CrNiSe2 (P-3m1): pressure for a specified lattice parameter a

Task: find the pressure at which the lattice parameter a of CrNiSe2 (P-3m1) reaches 3.514 Å, within 0.004 Å. Calculations with PBEsol in VASP answer this. Permitted settings for the runs are 0, 2.5, 5 and 7.5 GPa. Intermediate values are not available.

Run 1 is at 0 GPa: 3.596 Å. Pressure usually shortens the lattice parameters. As the value is too high, 5 GPa is the next setting to try. It gives 3.540 Å. A straight-line estimate gives about 7.3 GPa. The nearest setting, 7.5 GPa, yields 3.516 Å. That meets the target within the tolerance. The search stops here after three runs.